### The Fermi velocity of ScHf2Nb (Pmm2) as a function of biaxial strain in the (001) plane

At which biaxial strain in the (001) plane does ScHf2Nb (Pmm2) reach a Fermi velocity of 2.78 ×10⁵ m/s, within 0.01 ×10⁵ m/s? We answer this with PBEsol calculations in ABINIT. Runs can only be done at -3, -2, -1 and 0 %.

The first run, at -3 %, gives 2.67 ×10⁵ m/s. Since the opening run used a limiting setting and its value was too low, only one side is left to try. Running -1 % next gives 2.87 ×10⁵ m/s. A straight line through the last two runs reaches the target at about -1.9 %. The nearest available setting is -2 %, which gives 2.78 ×10⁵ m/s. This lies within the tolerance of the target, so the search ends after three runs.